I searched for the biaxial strain in the (001) plane that gives SrFe2P4O14 (P-1) a band gap of 0.557 eV, accepting a deviation of 0.020 eV. All runs used vdW-DF-cx with SIESTA. Structural relaxation was carried out separately, with PBEsol, prior to these calculations. The available settings are limited to -1.5, 0, +1.5 and +3 %, so the answer has to be taken from among these.

At 0 %, the calculation gives 0.434 eV. The value is below the target. Since one point does not indicate the direction, I tried +3 % next, which gave 0.589 eV.

The results at 0 % and +3 % are on either side of the target. A run at +1.5 %, in between, gave 0.510 eV. The target of 0.557 eV falls between the results obtained at the neighbouring settings +1.5 % and +3 %. Neither is within the tolerance, so no setting is found. The closest result is the one for +3 %, namely 0.589 eV. A linear estimate between the two points gives about +2.4 %.